Finding the biaxial strain in the (11-20) plane that gives ZrRuP (P-62m) a target in-plane stress

At which biaxial strain in the (11-20) plane does the in-plane stress of ZrRuP (P-62m) come to 2.0 GPa, within 0.4 GPa? Calculations with PBEsol in VASP 6.6.1 answer the question. A run is possible at -1, -0.5, +0.5 and +1 %, and at no setting in between or beyond.

At +1 %, the first calculation yields 3.7 GPa.

The current value is too high, and more stretching needs more tensile stress. The search therefore continues with +0.5 %, where it finds 1.9 GPa.

This lies within the tolerance, so the search stops.